This section describes a search over 8 crystals that contain molybdenum. The target is a Debye temperature of 489.61 K, with a tolerance of 10.00 K, and each Debye temperature is computed with PET-MAD-S 1.6 in UPET 0.3.1, one candidate at a time. We start from the known mean atomic mass of each candidate, listed here.

```
candidate	mean atomic mass (u)
NbWMoSi6 (Fmm2)	60.1
W3Mo5 (P2/m)	128.9
AlW2Mo (Imm2)	122.7
RuMoN2 (R-3m)	56.3
NbW2Mo3 (C2/m)	124.7
WMo2O9 (Cmmm)	43.3
ScNbMo2 (P2/m)	82.4
TaMo2N3 (R32)	69.1
```

In crystals that contain molybdenum, as earlier results show, the Debye temperature mostly decreases as the mean atomic mass becomes higher. This served as our guide in the search.

1. The search begins with WMo2O9. Its Debye temperature is 635.67 K.
2. The result is above the target. We therefore pick ScNbMo2, whose mean atomic mass is higher at 82.4 u, and obtain 365.17 K.
3. The next candidate is chosen with a straight line through the last two results, which meets the target at a mean atomic mass of about 64.4 u. This is closest to NbWMoSi6 (60.1 u), which gives 636.57 K.
4. A straight-line estimate through the latest two results gives a mean atomic mass of about 72.2 u. Of the candidates not yet calculated, TaMo2N3 lies nearest, at 69.1 u, and yields 496.34 K.

That matches the target of 489.61 K, and the search stops after four runs.